This section describes how I searched 11 crystals that contain gold for a mean nearest-neighbour distance of 2.3865 Å (within 0.0200 Å), computing the mean nearest-neighbour distance for each candidate in turn with PBEsol in VASP. Each candidate's mean atomic mass is known in advance, as shown in the table below.

| candidate | mean atomic mass (u) |
|---|---|
| InAu3Bi2 (I4/mmm) | 187.28 |
| AuPdSn2 (P-31m) | 135.20 |
| CuAuSnBi (P3m1) | 147.05 |
| InAgAu (P6_3/mmc) | 139.89 |
| InAu4Bi (P-6m2) | 185.28 |
| GaInAu2S4 (P222_1) | 88.34 |
| Au3BiTe4 (C2/m) | 163.79 |
| V4Au5 (I4/mmm) | 132.07 |
| Zr4CuAuSe8 (F-43m) | 89.80 |
| NaAuO2 (P-3m1) | 62.99 |
| In5Ag4Au3 (Cm) | 133.04 |

I picked the next candidate using a trend seen in earlier results for crystals that contain gold, where those with a higher mean atomic mass mostly also have a larger mean nearest-neighbour distance. The mean nearest-neighbour distance of Au3BiTe4, the first candidate, is 2.7976 Å. Because this is too high, I picked GaInAu2S4 next, with a lower mean atomic mass (88.34 u). The calculation yields 2.3894 Å. This crystal is therefore the one I was looking for.